At which biaxial strain in the (001) plane does the strain normal to the plane of Co2Pt3Si10 (I4/mmm) reach −1.392 %, within 0.300 %? Calculations with r2SCAN in VASP can answer this. Runs were possible at a fixed set of settings only. These were -2.4, -1.2, +1.2 and +2.4 %.

A first calculation at −2.4 % gives 3.154 %. It is known that a crystal that is stretched in a plane usually gets thinner across it. With the value too high, the search turns to −1.2 %. The result there is 1.550 %. A linear estimate from the last two results points to about +1.0 %. We run the closest setting, +1.2 %, and get −1.456 %. That is within the tolerance, and the search ends.